**AlAgS2 (P3m1): the strain along [0001] under uniaxial stress required for a given minimum direct gap**

The strain along [0001] under uniaxial stress at which the minimum direct gap of AlAgS2 (P3m1) reaches 2.74 eV, within 0.01 eV, was determined by calculations with G0W0@PBE in VASP 6.6.1. The calculations were done on structures that had previously been relaxed with PBEsol. No runs can be made at settings other than -0.75, 0, +0.75 and +1.5 %.

At 0 %, the first run gave 2.91 eV. Too high a value was obtained, and one run does not show which way to go. A second run at +1.5 % gave 2.73 eV. With this result the target of 2.74 eV is reached within the tolerance, and the search was ended after two runs. An interpolation between the runs places exactly 2.74 eV at about +1.417 %.